The volume per atom of CoSi2 (fluorite) is to be brought to 14.55 Å³, within 0.10 Å³, by choosing the share of Co replaced by Ru. MACE-MPA-0 calculations in MACE are used. Runs can be made at 0, 25, 50, 75 and 100 % only.

At 100 %, the first result is 15.28 Å³. A result that is too high at an extreme setting leaves settings on one side only. The search therefore continued with 75 %. This run gave 14.61 Å³. This is close enough to the target. The search took two runs in all.